Candidate by candidate, PBE calculations in VASP test 13 films that contain tellurium for an electron affinity within 0.03 eV of 4.03 eV. Earlier calculations already give the band gap of each candidate, listed below.

```
candidate          crystal structure                    film  band gap (eV)
Zn5Te3Se2(11-20)                 R3m                   8.5 Å          1.674
InSbTe3(010)                      Cc                  12.2 Å          0.880
CsKTe3(110)                   Cmc2_1                  20.8 Å          0.576
Al2TeC(11-20)                    R3m                   7.3 Å          0.826
HgTe(110)                          –  7 Å, Te at the surface          0.694
Pb3TeSe2(100)                   Immm                   6.4 Å          1.227
TeO3(11-20)                     R-3c                   7.6 Å          0.404
Bi2TeO2(101)                  I4/mmm                   3.8 Å          0.946
HfGeTe4(110)                  Cmc2_1                   7.7 Å          0.481
ZrGeTe4(110)                  Cmc2_1                   7.7 Å          0.421
AlCuTe2(110)                   I-42d                   8.6 Å          0.992
Ge2SnTe2Se(11-20)               P3m1                   8.5 Å          0.715
CdHg4Te5(100)                  I-4m2                   9.4 Å          0.667
```

Earlier data on films that contain tellurium suggest that the band gap and the electron affinity move apart: a larger band gap mostly comes with a smaller electron affinity. The choice of candidates follows this.

The search starts with HgTe(110). Its electron affinity is 4.25 eV. Since the value lies above the target, we choose Ge2SnTe2Se(11-20) for its larger band gap, 0.715 eV. Its result is 4.05 eV. The result meets the target of 4.03 eV, so this crystal is the answer.